For Mg2ZnO3 (P-3m1), find the biaxial strain in the (0001) plane at which the density comes to 4.813 g/cm³ within 0.010 g/cm³. Each run is a calculation with LDA in VASP. Runs can be done only at -1.2, 0, +1.2 and +2.4 %.

The first run, at 0 %, gives 4.899 g/cm³. The value so far is too high. Since stretching a crystal usually lowers its density, the next setting is +2.4 %, which gives 4.736 g/cm³. The straight line through the last two points meets the target near +1.3 %. Next, then, is +1.2 %, with 4.816 g/cm³. The search therefore ends here, after three runs, with a result close enough to 4.813 g/cm³.